Which of 10 crystals of space group P31m that contain carbon has a density of 3.9 g/cm³, within 0.2 g/cm³? The density is calculated with MACE-MPA-0 in MACE 0.3.16, one candidate at a time. The mean atomic mass of each candidate is already known. The table lists it.

```
candidate   mean atomic mass (u)
TiW3Si2C6                   60.6
Ti5SiC6                     28.3
Si6GeC5                     25.1
Si3Ge2PbC6                  42.4
Zr2HfSi3C6                  43.1
SiSn5C6                     57.8
Ta5SiC6                     83.7
Li4CS6O                     20.7
HfTi2Si3C6                  35.9
GeSn6C5                     70.4
```

In earlier results for crystals of space group P31m that contain carbon, the mean atomic mass and the density mostly rise together. A higher mean atomic mass thus points to a higher density. This guides the choice. First comes Si3Ge2PbC6. Its result is 5.6 g/cm³. This is too high. So a crystal with a lower mean atomic mass is next: Ti5SiC6, with a mean atomic mass of 28.3 u. It gives 4.0 g/cm³. This crystal meets the target of 3.9 g/cm³. No more candidates need testing.